This entry searches for the pressure at which the maximum zone-centre phonon frequency without LO shift of K2AgSbCl6 (Fm-3m) is 337.4 cm⁻¹, allowing 3.0 cm⁻¹. PBEsol calculations in GPAW 26.7.0 supply the values. For reference, the settings that can be run are 0, 1, 2 and 4 GPa. Values in between cannot be computed directly.

The run at 0 GPa comes out at 283.5 cm⁻¹.

The starting point was the extreme setting, and the value it produced was too low. Because no setting lies further out, the remaining candidates are all on one side. Running 1 GPa gives 298.0 cm⁻¹.

Linearly, the last two runs point to about 3.7 GPa. The run at 4 GPa, as close as the settings allow, gives 335.4 cm⁻¹.

The target of 337.4 cm⁻¹ is now met within the tolerance, so the search ends after three runs.